The target was a band gap of 0.79 eV, within 0.05 eV, for Te2C (Pa-3), to be reached by choosing the pressure. The calculations were done with r2SCAN+D3(BJ) in the unnamed plane-wave code. Only 0, 1.5, 3 and 6 GPa were available as settings for the runs.

The first run, at 0 GPa, gave 1.45 eV. Starting from an extreme setting gave a value that was too high. With every remaining setting on one side, 3 GPa was tried next, and the result was 0.80 eV. That value was close enough to 0.79 eV, and the search stopped there, having taken two runs.